Among 10 crystals that contain hafnium, a crystal with a formation energy within 0.10 eV/atom of -0.64 eV/atom is sought. Each candidate is calculated in turn with PBEsol, using VASP.

The mean atomic mass of each candidate is already known and is listed below.

| candidate | mean atomic mass (u) |
|---|---|
| Hf7CN6 (R-3m) | 96 |
| ZrHf5N2 (C2) | 126 |
| Hf2TiCo3SiGe2 (Pm) | 84 |
| Sr2HfRuO6 (P4/mmm) | 55 |
| HfSn (CsCl type) | 149 |
| Zr3HfO8 (C2/m) | 48 |
| Li2HfTa (Pmm2) | 93 |
| Hf2Al3Pd (R-3m) | 91 |
| Hf2InN3 (Immm) | 86 |
| Ca2HfSnO6 (Amm2) | 47 |

Since earlier results for crystals that contain hafnium mostly pair a higher mean atomic mass with a higher formation energy, the candidates are chosen accordingly.

The search begins with Li2HfTa. Its formation energy is 0.37 eV/atom.

Above the target, the search moves to a lower mean atomic mass and takes Hf2TiCo3SiGe2 (84 u). This gives -0.75 eV/atom.

From a straight line through the two latest results, the target corresponds to a mean atomic mass of roughly 85 u. Among the remaining crystals, Hf2InN3 (86 u) is closest. Its result is -1.08 eV/atom.

Against the rule of thumb, the value for Hf2InN3 departs from the target. The mean atomic mass is therefore only a partial guide, and the search continues. Being below the target, this calls for a higher mean atomic mass. Hf2Al3Pd, at 91 u, gives -0.64 eV/atom.

With a result inside the tolerance, this is the crystal sought, found after four runs.